In this example, runs with PBE in the unnamed code are made at different settings of uniaxial strain along x until the pressure of Cd (hcp) lies within 0.1 GPa of 1.5 GPa. For this question, the available settings are -3, -2.5, -2, -1.5, -1, -0.5, +0.5, +1, +1.5, +2, +2.5 and +3 % only.

Starting at +1 %, the calculation gives −0.5 GPa.

Result so far: too low. Physical basis for the next step: stretching a crystal lowers the pressure in it. Next setting: −2 %, giving 1.1 GPa.

The last step went in the right direction but not far enough. The next run is at −3 %, further on, and gives 1.8 GPa.

The last two results, joined by a straight line, meet the target at about −2.57 %. At −2.5 %, the available setting closest to this, the result is 1.5 GPa.

The target is reached within the tolerance after four runs, and the search ends here.